Among 11 crystals of space group I-4, the aim is to find a crystal with a band gap of 7.20 eV, within 0.10 eV. Each candidate is calculated in turn, using LDA in FLEUR MaX-R8.1. A prior relaxation with PBEsol provided the crystal structures on which these calculations are based. Each candidate's mean atomic mass is already known and serves as a guide. The values are listed below.

\begin{tabular}{lr}
\hline
candidate & mean atomic mass (u) \\
\hline
NaAl2AgSe4 & 62.6 \\
Al2CdS4 & 42.1 \\
BaZrHfPbO6 & 71.0 \\
BPO4 & 17.6 \\
AlAg2BS4 & 47.7 \\
GaInCu2Se4 & 78.4 \\
ZnIn2Te4 & 115.1 \\
Cu2HgSnTe4 & 119.6 \\
ZrZnCuAgSe4 & 80.5 \\
LiZnPS4 & 33.1 \\
SrMo2PbO8 & 51.2 \\
\hline
\end{tabular}

For crystals of space group I-4, a higher mean atomic mass has mostly been found together with a smaller band gap in earlier results. The search uses this to decide which candidate to calculate next.

1. Beginning with Cu2HgSnTe4, the workflow obtains a band gap of 0.00 eV.
2. With the last result too low, BPO4 is chosen next for its lower mean atomic mass of 17.6 u. Its calculation gives 7.19 eV.

This crystal satisfies the target within the tolerance, which ends the search after two runs.